**Search for the pressure that gives Ca2AuN (Heusler) a target change in volume per atom**

At which pressure does Ca2AuN (Heusler) have a change in volume per atom of -3.0 %? A deviation of up to 0.4 % is accepted. The search uses PBEsol calculations run in GPAW 26.7.0. No runs can be made at settings other than 2.5, 5, 7.5 and 10 GPa.

The first setting is 5 GPa. It yields -6.0 %. This is below the target. A second point is needed to see the trend. It is taken at 2.5 GPa and gives -3.2 %. This value is within the tolerance around the target of -3.0 %. The search is complete after two runs.